Matching the volume per atom to a target across crystals that contain arsenic

The goal is a volume per atom of 17.548 Å³, to within 0.400 Å³, among 9 crystals that contain arsenic. Candidates are calculated one after another with PET-MAD-S 1.6 in UPET.

For all candidates, the mean atomic mass is known in advance:

```
candidate,structure,mean atomic mass (u)
Al3AsP2,I-4m2,36
GaInBiAs,Pmm2,117
Al3B5As8,Cm,46
GaBAs2,R3m,58
Ga3SbAsP,Cm,73
Ba4LiAuPt2As4,Imm2,120
Al3AsPN,P3m1,33
AlSbAsN,R3m,59
ZnGeAs2,P-4m2,72
```

The mean atomic mass serves as a guide here, since earlier results for crystals that contain arsenic show that a higher mean atomic mass mostly comes with a larger volume per atom. Ga3SbAsP comes first and gives 23.723 Å³. The result is above the target. We move to a lower mean atomic mass and take Al3AsPN (33 u), which gives 17.615 Å³. This crystal matches the target value 17.548 Å³, so the search stops after two runs.